For TiRu (CsCl type), the pressure is varied until the density comes within 0.020 g/cm³ of 8.832 g/cm³. All runs use PET-OMat-S in UPET. Runs are available only at 0, 2.5, 5, 7.5 and 10 GPa.

First run: 8.458 g/cm³ at 0 GPa. A value that is too low calls for a change of setting. It is known that pressure raises the density. This points to 2.5 GPa. With 2.5 GPa, the value is 8.559 g/cm³. By a straight line through the last two results, the target lies at about 9.3 GPa. 10 GPa is the nearest setting that can be used. It gives 8.842 g/cm³. That is within the allowed distance from 8.832 g/cm³. The search is complete.